Problem: at which pressure does the lattice parameter a of O (C2/m) reach 7.75 Å, within 0.02 Å? We answer this with calculations using r2SCAN+D3(BJ) in VASP. The allowed settings are 0, 1.5, 3, 4.5 and 6 GPa, and no others.

A first calculation at 0 GPa yields 8.23 Å. The value so far is too high. We know that pressure usually shortens the lattice parameters. This tells us which side to search. The next setting is 1.5 GPa, and it gives 8.04 Å. That step was in the right direction, but too short. The next run is at 3 GPa. It yields 7.91 Å. We draw a straight line through the last two results. It meets the target near 4.8 GPa. We run at 4.5 GPa, the closest setting, and get 7.82 Å. From the last two points, a straight line predicts the target at roughly 5.7 GPa. We choose 6 GPa, which is closest. The result is 7.75 Å. The value matches the target within the tolerance. The search is complete after five runs.